The band gap of SiC (zinc blende) depends on the biaxial strain in the (110) plane, and G0W0@PBE runs in VASP 6.6.1 are used to find where it reaches 1.93 eV, within 0.02 eV. These calculations start from structures relaxed with another method, PBEsol. Only the settings -2.25, -1.5, -0.75 and 0 % are supported for runs.

At 0 %, the first run yields 2.22 eV. With the first run at an end of the range and its value too high, only one direction is left to explore. The workflow continues with −1.5 %: 2.04 eV. From the last two runs, a linear estimate places the target at about −2.42 %. At −2.25 %, the nearest setting available, the result is 1.92 eV. With this result inside the tolerance, the workflow finishes after three runs.